Which of 10 crystals of space group P-4m2 has a longitudinal speed of sound of 4.31 km/s, within 0.09 km/s? To find out, the longitudinal speed of sound is calculated with PET-OMAD-S in UPET for one candidate at a time. We begin from the mean nearest-neighbour distance of the candidates, taken from earlier calculations and given in the table that follows.

\begin{tabular}{lr}
\hline
candidate & mean nearest-neighbour distance (Å) \\
\hline
CdHgS2 & 2.5284 \\
AlBAs2 & 2.2163 \\
GaIn3As2P2 & 2.5233 \\
La2Pd3Pt3 & 2.9256 \\
GaAlAs2 & 2.4568 \\
GaAlP2 & 2.3610 \\
CuInS2 & 2.3346 \\
GaAlN2 & 1.9092 \\
Nb2FeRuSb2 & 2.5821 \\
HfSiC2 & 1.9885 \\
\hline
\end{tabular}

For crystals of space group P-4m2, earlier results indicate that the longitudinal speed of sound is mostly lower where the mean nearest-neighbour distance is larger. The choice of candidates follows this trend.

1. For Nb2FeRuSb2, the first candidate, the calculation yields 5.42 km/s.
2. This is too high, so the next candidate should have a larger mean nearest-neighbour distance. We take La2Pd3Pt3, with a mean nearest-neighbour distance of 2.9256 Å, and obtain 4.34 km/s.

The result agrees with the target within the tolerance, so the search ends with this crystal.